Searching films that contain aluminium for a chosen electron affinity

Which of 10 films that contain aluminium has an electron affinity of 3.90 eV, within 0.06 eV? We calculate the electron affinity for one candidate at a time, with PBE in Quantum ESPRESSO.

Earlier calculations give the mean nearest-neighbour distance of each candidate. The table below lists them.

```
candidate        crystal structure                    film  mean nearest-neighbour distance (Å)
Al3As2P(110)                     –  12 Å, P at the surface                                2.419
ScAl3N4(010)                    Cm                   8.1 Å                                1.880
YAl2InN4(11-20)               P3m1                   6.8 Å                                1.930
AlGaSbAs(11-20)               P3m1                  10.6 Å                                2.538
Al2InN3(110)                Cmc2_1                   4.9 Å                                1.888
Al2SbAs(11-20)                P3m1                   4.2 Å                                2.480
AlP(110)               zinc blende                   5.8 Å                                2.354
AlPO4(100)                     I-4                   5.1 Å                                1.586
GaAlN2(11-20)                 P3m1                   4.8 Å                                1.854
AlN(10-10)                P6_3/mmc                  14.3 Å                                1.901
```

The mean nearest-neighbour distance helps us here. In earlier results for films that contain aluminium, crystals with a larger mean nearest-neighbour distance mostly also had a larger electron affinity.

1. We begin with Al2SbAs(11-20) and obtain 3.73 eV.
2. This is too low. So we pick a crystal with a larger mean nearest-neighbour distance: AlGaSbAs(11-20), with 2.538 Å. It gives 3.93 eV.

The result is close enough to 3.90 eV, and the search stops here.